This memo tracks a search: for Ag2Ge2O3 (R-3m), what pressure brings the volume per atom to 13.41 Å³ within 0.04 Å³? Each run uses PBEsol in VASP 6.6.1. We can run the calculations at 0, 1.5, 3, 4.5 and 6 GPa and at no other settings.

Starting point: 0 GPa, which gives 14.20 Å³. So far the result is too high. We know that pressure lowers the volume per atom, so that points to 3 GPa as the next setting. It gives 13.75 Å³. The step helped but did not reach the target, so the next run goes further, to 4.5 GPa. It comes out at 13.56 Å³. A linear estimate from the last two points puts the target near 5.7 GPa, so we run the closest setting, 6 GPa, and get 13.38 Å³. That is inside the tolerance, so the search stops here after four runs.